The target is a volume per atom of 14.209 Å³ for BaSnO3 (cubic perovskite), within 0.040 Å³, and the variable to adjust is the share of Ba replaced by Sr. Each run was a calculation with PBE+D3(BJ) in CP2K. For this part of the report, the only settings that could be modelled were 0, 33.3, 66.7 and 100 %.

At 0 %, the first calculation gives 14.741 Å³. The first run used the setting at one end of the available range, and the value it gave was too high. This meant that only the settings on one side of it were left to try, so the next run used 33.3 %, which gave 14.465 Å³. A linear estimate based on the last two runs gives about 64 %. The nearest available setting is 66.7 %, and there the result is 14.192 Å³. The result is within the tolerance of the target, so the search finished after three runs.

All the calculations mentioned so far are collected in the table below, in chronological order.

```
share replaced (%),volume per atom (Å³)
0,14.741
33.3,14.465
66.7,14.192
```